Pressure and the lattice parameter b of OsB2 (Pmmn): locating a target value

Exercise: at which pressure does the lattice parameter b of OsB2 (Pmmn) reach 4.6413 Å, within 0.0030 Å? We answer this with calculations using r2SCAN in GPAW. Calculations are available only at 0, 4, 8 and 12 GPa.

The first run is at 0 GPa. It gives 4.6789 Å.

The value so far is too high. We know that pressure usually shortens the lattice parameters. So the next setting is 8 GPa, on the side this points to. It gives 4.6414 Å.

The target of 4.6413 Å is reached within the tolerance. The search ends after two runs.